Indium vacancies screened for a prescribed defect formation energy

From a set of 12 indium vacancies, a crystal with a defect formation energy of 4.4 eV, allowing a deviation of 0.3 eV, is to be found. Each candidate is calculated individually in VASP at the PBEsol level.

Earlier calculations provide the outward shift of the neighbours for each candidate. These values are collected below.

| candidate | crystal structure | defect | mean outward shift of neighbours (Å) |
|---|---|---|---|
| GaIn3O6 | R3 | In vacancy (site 1 of 3), cell of 39 atoms | 0.2 |
| In7Au4Sb | Amm2 | In vacancy (site 2 of 5), cell of 23 atoms | -0.1 |
| Sc3GaIn3N7 | R3m | In vacancy (site 1 of 3), cell of 41 atoms | 0.1 |
| La3InN | Pm-3m | In vacancy, cell of 39 atoms | 0.1 |
| GaIn3Sb2As2 | Pm | In vacancy (site 1 of 3), cell of 31 atoms | -0.5 |
| AlIn3O6 | R3 | In vacancy (site 3 of 3), cell of 39 atoms | 0.1 |
| Ga3InP4 | R3m | In vacancy, cell of 31 atoms | -0.3 |
| GaInP2 | P3m1 | In vacancy, cell of 35 atoms | -0.4 |
| AlGaIn2Sb2As2 | Pmm2 | In vacancy, cell of 31 atoms | -0.4 |
| Ga2InP3 | I-4m2 | In vacancy, cell of 29 atoms | -0.4 |
| YSc2InN4 | I-4m2 | In vacancy, cell of 31 atoms | 0.1 |
| In4As3P | R3m | In vacancy (site 3 of 4), cell of 31 atoms | -0.2 |

Among indium vacancies, earlier results show that the defect formation energy is mostly higher where the outward shift of the neighbours is larger. The candidates are chosen with this in mind.

The first candidate is the In vacancy in Ga3InP4, for which a defect formation energy of 3.2 eV is obtained. The last result falls short of the target. A candidate with a larger outward shift of the neighbours is therefore calculated: the In vacancy in In4As3P (-0.2 Å), which yields 3.8 eV. Drawing a straight line through the last two points, the target should sit near an outward shift of the neighbours of -0.1 Å. The In vacancy in In7Au4Sb is nearest among those left, with -0.1 Å, and comes out at 0.9 eV. Contrary to expectation, the In vacancy in In7Au4Sb gives a value further from the target. This indicates that the outward shift of the neighbours is not all that counts, and further candidates are considered. A larger outward shift of the neighbours is sought in the next candidate because the last result lies below the target. This leads to the In vacancy in GaIn3O6, with 0.2 Å, which gives 8.2 eV. The last result exceeds the target. A candidate with a smaller outward shift of the neighbours is therefore calculated: the In vacancy in Sc3GaIn3N7 (0.1 Å), which yields 4.2 eV. This crystal is therefore accepted as the one looked for, and the search is concluded.